The aim is a mean nearest-neighbour distance of 2.3645 Å (tolerance 0.0020 Å) for NiPtSi (half-Heusler), to be reached by varying the pressure. Calculations use LDA in Quantum ESPRESSO 7.5. Calculations are available only at 0, 2.5, 5 and 10 GPa.

We start at 0 GPa and obtain 2.3827 Å. The value obtained so far is too high. It is known that pressure usually brings the atoms closer together, so the search moves to 5 GPa and obtains 2.3646 Å. The result is close enough to the target of 2.3645 Å, so no further runs are needed.